One at a time, 10 crystals with the spinel structure are calculated with PBEsol in the unnamed code until one gives a shear modulus of 38 GPa within 1 GPa.

For each candidate, the mean nearest-neighbour distance from earlier calculations is shown below.

```
candidate  mean nearest-neighbour distance (Å)
Cr2CdTe4                                 2.721
Cr2CdO4                                  2.014
Ni2CuO4                                  1.920
Co2NiTe4                                 2.447
TiFe2O4                                  1.909
TiCo2O4                                  1.898
Cr2CdS4                                  2.400
Al2CuO4                                  1.917
In2CuO4                                  2.059
Cr2CdSe4                                 2.527
```

For crystals with the spinel structure, earlier results show that a larger mean nearest-neighbour distance mostly goes with a lower shear modulus. This trend guides the choice of the next candidate.

1. The first candidate, TiCo2O4, gives a shear modulus of 52 GPa.
2. Since the value is too high, Cr2CdS4 is tried next, having a larger mean nearest-neighbour distance of 2.400 Å. It yields 32 GPa.
3. Since the value is too low, In2CuO4 is tried next, having a smaller mean nearest-neighbour distance of 2.059 Å. It yields 39 GPa.

This identifies the crystal sought, which concludes the search.